# Search over strain along [001] under uniaxial stress for a target uniaxial stress of GaNi2Bi (Pmn2_1)

The uniaxial stress of GaNi2Bi (Pmn2_1) should reach −1.0 GPa within 0.1 GPa. The strain along [001] under uniaxial stress is varied to find the point. Method: SevenNet-l3i5, program: SevenNet 0.13.0. The choice is limited to -1.5, -0.75, +0.75 and +1.5 %. Runs at other settings are not possible.

The first run is at −0.75 %. It gives −0.5 GPa.

The result is too high. From physics, more stretching needs more tensile stress. That points to −1.5 % as the next setting. −1.5 % gives −1.0 GPa. This is close enough. The search is complete after two runs.